Target: a Young's modulus of 239.4 GPa, within 8.0 GPa. The candidates are 12 crystals that contain barium. Their Young's modulus is calculated one by one with SevenNet-l3i5 in SevenNet 0.13.0. Earlier calculations supply the formation energy. The table gives it for every candidate.

```
candidate,formation energy (eV/atom)
Ba2ScSbO6 (P4/mmm),-2.588
BaAl2Ga2 (C2/m),-0.379
BaSrZrTiO6 (F-43m),-3.160
Ba2ZrSnO6 (P4/mmm),-2.726
Ba6GaBiO2 (P4/mmm),-1.379
BaCa2As2 (Cmc2_1),-1.158
BaCaW2S6 (P4/mmm),-0.815
BaPt2Se3 (P4_12_12),-0.899
BaTaPO2 (P4/mmm),-1.957
Ba2NbRuO6 (P4/mmm),-2.309
BaSrHf2O6 (P4/mmm),-3.375
BaMgSeO (Pm),-1.988
```

Among crystals that contain barium, a higher formation energy mostly goes with a lower Young's modulus. Earlier results show this. The choice of candidate follows from it.

1. First candidate: Ba2ZrSnO6. The calculation gives 221.7 GPa.
2. Too low. The next pick is BaSrZrTiO6, whose formation energy is lower, at -3.160 eV/atom. The result is 205.0 GPa.
3. Against the rule of thumb, BaSrZrTiO6 moved the value away from the target. The formation energy does not settle everything. The search carries on. To raise the result, a candidate with a lower formation energy is needed. BaSrHf2O6, at -3.375 eV/atom, gives 241.5 GPa.

It matches the target of 239.4 GPa. The search stops after three runs.